A wanted electronic permittivity among crystals of three elements: search notes

I go through 16 crystals of three elements one by one, calculating the electronic permittivity with r2SCAN+D3(BJ) in the unnamed plane-wave code, until one is within 0.06 of 4.41. Before these calculations I had relaxed all crystal structures with r2SCAN.

Earlier calculations give the following band gap for the candidates:

<table>
<tr><th>candidate</th><th>structure</th><th>band gap (eV)</th></tr>
<tr><td>ZrHfO4</td><td>Pc</td><td>4.340</td></tr>
<tr><td>MgGeO3</td><td>R-3</td><td>4.849</td></tr>
<tr><td>LuVO4</td><td>I4_1/amd</td><td>3.316</td></tr>
<tr><td>ZnGeO3</td><td>R-3</td><td>3.194</td></tr>
<tr><td>NaLiC2</td><td>Imm2</td><td>3.797</td></tr>
<tr><td>Cu2SiS3</td><td>Cmc2_1</td><td>1.538</td></tr>
<tr><td>Na3SbS4</td><td>I-43m</td><td>2.432</td></tr>
<tr><td>CsSnBr3</td><td>Pnma</td><td>2.840</td></tr>
<tr><td>ScAl3O6</td><td>R-3</td><td>5.601</td></tr>
<tr><td>MgHfO3</td><td>R-3</td><td>5.620</td></tr>
<tr><td>Lu2SO2</td><td>Ima2</td><td>2.720</td></tr>
<tr><td>Ba3SrO8</td><td>Immm</td><td>2.883</td></tr>
<tr><td>ScInO3</td><td>Cm</td><td>3.066</td></tr>
<tr><td>YScO3</td><td>Cm</td><td>4.366</td></tr>
<tr><td>CaMgSe2</td><td>C2/m</td><td>2.682</td></tr>
<tr><td>ThHf2O6</td><td>C2/m</td><td>5.617</td></tr>
</table>

Earlier results for crystals of three elements show that those with a larger band gap mostly have a lower electronic permittivity. I use this to choose the next candidate.

Run 1 is LuVO4, giving 4.15. That is below the target. I move to a smaller band gap and take ScInO3 (3.066 eV), which gives 4.28. Drawing a straight line through the last two points, I expect the target near a band gap of 2.816 eV. I take CsSnBr3 (2.840 eV) and get 3.81. Against the rule of thumb, CsSnBr3 takes me further from the target. The band gap alone does not decide it, and I go on. Since the value is too low, I pick Na3SbS4, whose band gap is smaller at 2.432 eV. Result: 4.37. This is the crystal I was looking for, and the search ends after four runs.